### Finding the biaxial strain in the (100) plane at which AlGaIn2N4 (Cm) reaches a chosen mean nearest-neighbour distance

The aim here is to find the biaxial strain in the (100) plane at which the mean nearest-neighbour distance of AlGaIn2N4 (Cm) reaches 1.9749 Å, within 0.0009 Å. This is done with calculations using PBEsol in VASP 6.6.1. Only a fixed set of settings is available for the runs, namely -1, -0.5, 0, +0.5 and +1 %.

The search starts at +1 %, where the result is 1.9840 Å.

At this stage the value is too high. Since stretching a crystal usually moves its atoms apart, the search moved to +0.5 %, and the calculation there gave 1.9793 Å.

Drawing a straight line through the last two results puts the target at about +0.03 %. The closest available setting is 0 %, and there the value is 1.9747 Å.

The result is within the tolerance, so the search is complete after three runs.